# Crystals that contain phosphorus with a prescribed shear modulus

Among 16 crystals that contain phosphorus, the one sought has a shear modulus of 42.42 GPa, allowing 3.00 GPa. Its shear modulus is obtained candidate by candidate with PET-OMAD-S in UPET. Below, the mean nearest-neighbour distance of each candidate is given as found in earlier calculations.

```
candidate   structure  mean nearest-neighbour distance (Å)
GaBiSbP          Pmm2                                2.603
Al4As3P            Cc                                2.413
SnP         rock salt                                2.755
YPO4         I4_1/amd                                1.676
GaIn4Sb3P2         Cm                                2.560
Cd2PI            P3m1                                2.588
Zn6As3P          R-3m                                2.464
Ga2AsP           P3m1                                2.382
LaRu2P2        I4/mmm                                2.495
V2WP3           P-62c                                2.385
Al4AsPN2        P-42m                                2.074
GaIn3As2P2        R3m                                2.509
K4CdP2           R-3m                                2.892
In5SbAsP3         R3m                                2.586
TaAsP            P2/m                                2.516
Al3As2P            Cc                                2.400
```

Earlier results for crystals that contain phosphorus show that those with a larger mean nearest-neighbour distance mostly have a lower shear modulus. This guides the choice among the candidates. For V2WP3, the first candidate, the calculation gives 131.92 GPa. Too high a value calls for a larger mean nearest-neighbour distance. The candidate K4CdP2, with 2.892 Å, is calculated next and gives 7.82 GPa. On a straight line through the previous two results, the target falls at a mean nearest-neighbour distance of about 2.751 Å. Next is SnP (2.755 Å), giving 43.33 GPa. With this result, the crystal sought has been found, and the search stops after three runs.